**Strain along [111] under uniaxial stress needed for a given density in Sn (diamond)**

Which strain along [111] under uniaxial stress gives Sn (diamond) a density of 5.50 g/cm³, within 0.01 g/cm³? Runs with r2SCAN in the unnamed plane-wave code settle it. The search is limited to -2, -1, 0, +1 and +2 %, as runs at other settings are not possible.

The search starts at 0 %, with a result of 5.57 g/cm³. The current value is too high. It is known that stretching a crystal usually lowers its density. This points to +2 %, and the run there gives 5.50 g/cm³. This is within the tolerance of the target, so the search ends.